The aim was to find which of 12 crystals that contain aluminium has a formation energy of −3.291 eV/atom, within 0.070 eV/atom. Candidates were calculated one after another using revPBE in SIESTA.

Previous calculations give the volume per atom of all candidates. They are summarised in the table that follows.

| candidate | structure | volume per atom (Å³) |
|---|---|---|
| LaYAl2O6 | R32 | 10.98 |
| ScAlBi2O6 | P4/mmm | 12.47 |
| GaAlSb2 | P3m1 | 31.10 |
| Al2Pt | antifluorite | 17.94 |
| Sc4AlGaN6 | Cm | 12.92 |
| Al3AsPN | P3m1 | 18.40 |
| Sc4AlN5 | I4/mmm | 11.17 |
| AlGa5P6 | Cm | 21.57 |
| AlIn3N4 | P-43m | 14.95 |
| AlRuBi2O6 | P4/mmm | 12.10 |
| Al3NiAg | P3m1 | 16.18 |
| Al3Ga2Sb2As3 | R3m | 27.05 |

The search is guided by a trend seen in earlier results for crystals that contain aluminium. In these, a larger volume per atom is mostly accompanied by a higher formation energy.

For the first candidate, Al3Ga2Sb2As3, the formation energy came out as −0.321 eV/atom. With the result above the target, we turned to LaYAl2O6, whose volume per atom of 10.98 Å³ is smaller. It yielded −3.266 eV/atom. It is therefore the crystal that was looked for. The search required two runs.